### Finding the share of Te replaced by Se that gives ZrTe (NiAs type) a chosen longitudinal speed of sound

This search asks which share of Te replaced by Se gives ZrTe (NiAs type) a longitudinal speed of sound of 5.257 km/s, with a tolerance of 0.040 km/s. The answer comes from a series of calculations with PBEsol in the unnamed code. Only 0, 33.3, 50, 83.3 and 100 % are available as settings for the runs, and any answer must be chosen from among them.

We begin with a first run at 0 %, which gives 4.967 km/s. Since the first run sat at the edge of the available settings and its value was too low, all remaining candidates lie on one side. Of these, 50 % comes next, and it gives 5.240 km/s. The run at 50 % gives 5.240 km/s, which meets the target, and the search ends here after two runs.